The aim was to identify, among 9 crystals that contain sulfur, a crystal whose band gap is 0.687 eV to within 0.060 eV, with each candidate calculated in turn by PBE in GPAW. Structural relaxation preceded these calculations and was done with r2SCAN. The table below gives the known mean atomic mass for all candidates.

```
candidate,structure,mean atomic mass (u)
Hg4Te2SeS,P4/mmm,146.07
CdHgS2,P4/mmm,94.28
MgZnS2,Cm,38.45
CdCu2S2,I4/mmm,60.72
CsS2,I4/mmm,65.68
AlCdS2Cl,P2/m,47.79
Tl3AsSe2S,Cm,125.44
TiP2S6,Fdd2,33.58
Zr4Se5S3,P1,71.33
```

In earlier results for crystals that contain sulfur, crystals with a higher mean atomic mass mostly had a smaller band gap, which guides the selection here. For the first candidate, Hg4Te2SeS, the calculation gives 0.000 eV. Being too low, this led us to a candidate with a lower mean atomic mass, namely Tl3AsSe2S (125.44 u), for which the calculation gives 0.700 eV. As this value agrees with 0.687 eV within the tolerance, this is the crystal sought, and the search ends here.